My question here is which of 13 crystals of four elements reaches an elastic constant C12 of 29 GPa, with a tolerance of 5 GPa. I answered it by calculating candidates one after another with SevenNet-l3i5 in SevenNet 0.13.0. Earlier calculations provide the volume per atom of every candidate, and I collect them here.

```
candidate           volume per atom (Å³)
Mg2ZnCdO4 (P4/mmm)                  11.1
Lu3GaInN5 (R3m)                     12.6
Sc2TiAlO6 (P4/mmm)                  10.6
Ba2SrZr3O9 (P-3m1)                  15.2
LaAlGa2S6 (P4/mmm)                  21.2
Ca2TiRuO6 (P4/mmm)                  11.9
Mn2ZnCdTe4 (R3m)                    32.5
Zn4SiSnO8 (F-43m)                   11.1
LiLaTa2O6 (P4/mmm)                  13.1
ScAl2GaN4 (P-42m)                   11.9
Cd5Te2SeS2 (R3m)                    30.7
FeCu2MoSb2 (P4mm)                   16.6
TiMo3CN3 (P3m1)                     10.2
```

My choice is guided by earlier results for crystals of four elements, in which those with a larger volume per atom mostly show a lower elastic constant C12.

I began with FeCu2MoSb2, for which the elastic constant C12 comes out as 124 GPa. As the value is too high, I went on to Mn2ZnCdTe4, whose volume per atom of 32.5 Å³ is larger. The calculation gives 28 GPa. This crystal is the one sought, and two runs were enough to find it.